The question was at which biaxial strain in the (0001) plane the mean nearest-neighbour distance of Al2GaInN4 (P3m1) came to 1.9517 Å, within 0.0008 Å. This was answered by PBE calculations in Quantum ESPRESSO. We could run the calculations at -2, -1, 0, +1 and +2 %, and at no other settings.

Run 1 was made at 0 % and gave 1.9433 Å. So far the result was too low. It is known that stretching a crystal usually moves its atoms apart. On that basis +1 % was chosen next. It gave 1.9491 Å. The change went toward the target but did not reach it. A run further on, at +2 %, gave 1.9532 Å. The search stopped without success. Runs at the neighbouring settings +1 % and +2 % fell on either side of the target, 1.9517 Å, both outside the tolerance. +2 % was the closer, with 1.9532 Å. By linear interpolation the target corresponded to about +1.6 %.